Our goal is a crystal with a minimum direct gap of 4.18 eV, within 0.10 eV, among 9 crystals that contain indium. With G0W0@PBE in VASP, we calculate one candidate at a time until we find one. Before these calculations, all structures were relaxed with a different method, PBEsol. For each candidate we already know the mean atomic mass, as listed below.

| candidate | structure | mean atomic mass (u) |
|---|---|---|
| LiInC | P6_3/mmc | 44.6 |
| GaIn3P4 | P-43m | 67.3 |
| CsInO2 | P6_3/mmc | 69.9 |
| Al5InSb2As4 | Pmm2 | 66.1 |
| AlInO3 | R3c | 38.0 |
| YAl2InO6 | P-3m1 | 35.4 |
| LaAl2InO6 | R32 | 40.4 |
| Y2GaInN4 | P2/m | 52.3 |
| ScAlGaInO6 | R3 | 35.2 |

For crystals that contain indium, earlier results suggest that a higher mean atomic mass mostly goes with a smaller minimum direct gap. This trend helps us decide which candidate to try next. Our first choice is ScAlGaInO6. Its minimum direct gap is 4.81 eV. Since we are above the target, the next candidate should have a higher mean atomic mass. We choose LaAl2InO6, whose mean atomic mass is 40.4 u, and get 3.45 eV. A straight line through the last two results puts the target at a mean atomic mass of about 37.6 u. Nearest remaining: AlInO3 (38.0 u), which gives 4.16 eV. This matches the target of 4.18 eV, so the search stops after three runs.